Screening crystals that contain barium by elastic constant C11

Among 11 crystals that contain barium, the target is an elastic constant C11 of 150.15 GPa to within 9.00 GPa. Calculations use PET-OMAD-S in UPET and treat one candidate at a time.

Earlier calculations already provide the mean nearest-neighbour distance for each candidate. These values are:

\begin{tabular}{lr}
\hline
candidate & mean nearest-neighbour distance (Å) \\
\hline
Ba3Mo2O7 (I4/mmm) & 2.19 \\
BaRu2As2 (I4/mmm) & 2.62 \\
Ba2ScVN4 (P4mm) & 2.14 \\
BaPd5 (P6/mmm) & 2.76 \\
BaCl2 (P-62m) & 3.11 \\
BaGaSnH (P3m1) & 2.20 \\
Ba2LaSbS6 (Fm-3m) & 2.71 \\
Ba2NbInO6 (P4/mmm) & 2.18 \\
BaGeF6 (R-3m) & 1.94 \\
K2Ba3Sr2Ca (R3m) & 4.12 \\
Ba2HfTiO6 (Fm-3m) & 2.17 \\
\hline
\end{tabular}

Earlier results for crystals that contain barium show that those with a larger mean nearest-neighbour distance mostly have a lower elastic constant C11. This guides the choice of candidates.

First, BaCl2 is calculated. Its elastic constant C11 is 57.05 GPa. Since the value is below the target, the next candidate has a smaller mean nearest-neighbour distance: BaRu2As2 at 2.62 Å, giving 158.73 GPa. This crystal meets the target of 150.15 GPa, and the search stops here.